**Finding a crystal with a given minimum direct gap among crystals of space group Cmcm**

This search asks which of 9 crystals of space group Cmcm reaches a minimum direct gap of 4.83 eV, within 0.06 eV. We use PBEsol in SIESTA 5.4.2 and calculate one candidate at a time.

The following table gives, for each candidate, the formation energy found in earlier calculations.

```json
[
  {"candidate": "Al2SnO5", "formation energy (eV/atom)": -2.56},
  {"candidate": "RbAuO2", "formation energy (eV/atom)": -0.83},
  {"candidate": "NaAuO2", "formation energy (eV/atom)": -0.75},
  {"candidate": "MgAgPO4", "formation energy (eV/atom)": -2.02},
  {"candidate": "LaCN2F", "formation energy (eV/atom)": -1.83},
  {"candidate": "BiCN2F", "formation energy (eV/atom)": -0.56},
  {"candidate": "SrO2", "formation energy (eV/atom)": -2.10},
  {"candidate": "KAuO2", "formation energy (eV/atom)": -0.83},
  {"candidate": "MgHf2O5", "formation energy (eV/atom)": -3.45}
]
```

To choose among the candidates, we relied on a trend seen in earlier results for crystals of space group Cmcm: a higher formation energy mostly goes with a smaller minimum direct gap. We start with Al2SnO5. Its minimum direct gap is 3.02 eV. The result is below the target. Following the rule of thumb, we turn to a lower formation energy and try MgHf2O5 (-3.45 eV/atom), which gives 4.85 eV. That matches the target of 4.83 eV, and so this crystal is the one sought. The search took two runs in total.